# Which biaxial strain in the (001) plane gives WMo2S6 (Cm) the mean nearest-neighbour distance we want

The target is a mean nearest-neighbour distance of 2.437 Å for WMo2S6 (Cm), within 0.001 Å. I varied the biaxial strain in the (001) plane and calculated each setting with GFN1-xTB in tblite. At the moment the only settings I can compute are -1.5, 0, +1.5 and +3 %.

At +3 %, the first result is 2.448 Å. The current value is too high. The relevant fact here is that stretching a crystal usually moves its atoms apart. Following it, the next setting is 0 %. That run gives 2.427 Å. From the last two runs, a linear estimate gives about +1.4 %. The closest available choice is +1.5 %. The result there is 2.437 Å. This one is within the tolerance. The search is finished.